Target: a c-axis Drude plasma energy of 3.862 eV for TaNi2 (I4/mmm), with a tolerance of 0.005 eV. We vary the pressure and calculate each case with PBE in Quantum ESPRESSO 7.5. Any run has to use one of 0, 3, 6 and 9 GPa. Settings in between are not available.

The first run, at 0 GPa, gives 3.836 eV. The first run used a setting at the end of the range. Its result was too low. Only settings on one side remain. The next run uses 3 GPa. It gives 3.865 eV. The result matches 3.862 eV within the tolerance, which ends the search after two runs.